### Tuning the mean nearest-neighbour distance of Cu2AgSn (F-43m) through the pressure

The pressure is varied until the mean nearest-neighbour distance of Cu2AgSn (F-43m) lies within 0.01 Å of 2.72 Å. The mean nearest-neighbour distance is obtained with PBEsol in GPAW 26.7.0. Only the settings 0, 4, 8 and 16 GPa are available for calculation.

The search starts at 16 GPa, which gives 2.63 Å. The search has so far given a value that is too low. We used the fact that pressure usually brings the atoms closer together to choose the next setting. That setting is 4 GPa. The result is 2.69 Å. The last two runs, joined by a straight line, point to about -2.0 GPa. The closest available setting, 0 GPa, gives 2.72 Å. This result matches the target of 2.72 Å within the tolerance. The search ends here, after three runs.